Matching an elastic constant C13 within crystals that contain aluminium

The goal is to find, among 9 crystals that contain aluminium, one with an elastic constant C13 of 146.2 GPa ± 5.0 GPa. Each candidate is calculated with LDA in CP2K 2026.2. For each candidate, the formation energy is already known from previous calculations:

| candidate | structure | formation energy (eV/atom) |
|---|---|---|
| Al2AsP | R3m | -0.5606 |
| Al2PN | P-4m2 | -0.9619 |
| GaAlSb2 | P3m1 | -0.1632 |
| Sc2AlN3 | I-4m2 | -1.8483 |
| ScAlBi2O6 | P-6m2 | -2.2852 |
| AlSbTe2Se | R3m | -0.3383 |
| Al3GaH12 | R-3m | -0.0833 |
| Al2TeSe | P6_3mc | -0.5118 |
| GaAlN2 | R-3m | -0.9848 |

Earlier results for crystals that contain aluminium show that those with a higher formation energy mostly have a lower elastic constant C13. This guides the choice of the next candidate. The search begins with GaAlN2, whose elastic constant C13 is 77.0 GPa. Since the value is too low, we choose Sc2AlN3, whose formation energy is lower at -1.8483 eV/atom. The result is 147.2 GPa. The search therefore ends here, with this crystal as the one sought.